Among 16 films with (001) faces, one with an electron affinity of 5.75 eV, within 0.20 eV, is sought. The electron affinity is obtained with PBE in GPAW, one candidate per run. The band gap of each candidate is known from earlier calculations and is listed below.

| candidate | crystal structure | film | band gap (eV) |
|---|---|---|---|
| Bi2Se3(001) | Pnma | 17.1 Å | 0.999 |
| Si2Ge(001) | C2/m | 4.5 Å, H-capped | 1.732 |
| NaCl(001) | rock salt | 8.4 Å | 4.982 |
| GaAs(001) | Pa-3 | 7.1 Å | 1.301 |
| OsS2(001) | Pa-3 | 8.5 Å | 0.479 |
| MoSBr(001) | F-43m | 15.1 Å | 0.530 |
| Si(001) | diamond | 9.6 Å, H-capped | 1.324 |
| Na4SnS4(001) | P-42_1c | 7.0 Å | 2.072 |
| ZnP2O6(001) | C2/c | 4.7 Å | 2.729 |
| GeO2(001) | – | 9 Å, O at the surface | 1.931 |
| Na3AsS4(001) | P-42_1c | 18.0 Å | 1.651 |
| MgC2(001) | I4/mmm | 5.6 Å | 3.204 |
| TiS2(001) | Fd-3m | 9.6 Å | 0.204 |
| YVO4(001) | I4_1/a | 11.3 Å | 2.640 |
| MgSiO3(001) | C2/m | 5.6 Å | 2.826 |
| KH(001) | – | 11 Å, K at the surface | 3.052 |

The candidates are films with (001) faces. For such films with (001) faces, earlier results link a larger band gap with a smaller electron affinity in most cases. The choice relies on this link.

YVO4(001) is calculated first and gives 4.64 eV.

To bring the value up, Na3AsS4(001) is calculated next, with a smaller band gap of 1.651 eV. It yields 4.26 eV.

The value for Na3AsS4(001) went the wrong way, which shows that band gap does not fully determine the result. The search continues. Since the value is below the target, a crystal with a smaller band gap is chosen next. This is TiS2(001) (0.204 eV), which gives 5.74 eV.

With this result the target of 5.75 eV is met, and the search stops after three runs.